Among 11 crystals that contain cobalt, I searched for a maximum zone-centre phonon frequency without LO shift of 279.33 cm⁻¹ within 2.00 cm⁻¹, running EAM in LAMMPS for one candidate at a time. Known volumes per atom from earlier calculations, per candidate:

| candidate | structure | volume per atom (Å³) |
|---|---|---|
| Fe2CoPt | Cmmm | 11.92 |
| Co2Cu3 | Immm | 11.56 |
| Co2Ni4PdPt | Pmmm | 11.84 |
| Co2Ni | I4/mcm | 11.75 |
| Co6PdPt | P4/mmm | 12.06 |
| Fe3Co2Pd | P-3m1 | 11.95 |
| Fe2Co3Ni3 | Pmc2_1 | 11.18 |
| Fe4Co3Ni | Cmmm | 11.41 |
| FeCoPt | P3m1 | 12.30 |
| Co3Pd2 | R-3m | 12.86 |
| CoPd2Pt | Cm | 13.84 |

Previous results for crystals that contain cobalt say that a larger volume per atom mostly means a lower maximum zone-centre phonon frequency without LO shift, at least within this group. The search relies on that.

The first run, for CoPd2Pt, gives 237.83 cm⁻¹. The result is too low. Co3Pd2, whose volume per atom is 12.86 Å³ and so smaller, gives 276.03 cm⁻¹. Too low. Moving to a smaller volume per atom, I ran FeCoPt (volume per atom 12.30 Å³) and got 273.82 cm⁻¹. FeCoPt breaks the expected trend, which shows that volume per atom does not account for everything. Since the value is too low, a smaller volume per atom is needed. Fe3Co2Pd, with 11.95 Å³, gives 286.70 cm⁻¹. A linear estimate through the last two runs gives about 12.15 Å³ in volume per atom. The closest candidate not yet run is Co6PdPt, at 12.06 Å³. It gives 278.34 cm⁻¹. That is close enough to 279.33 cm⁻¹ to be within the tolerance, so this crystal is the one sought.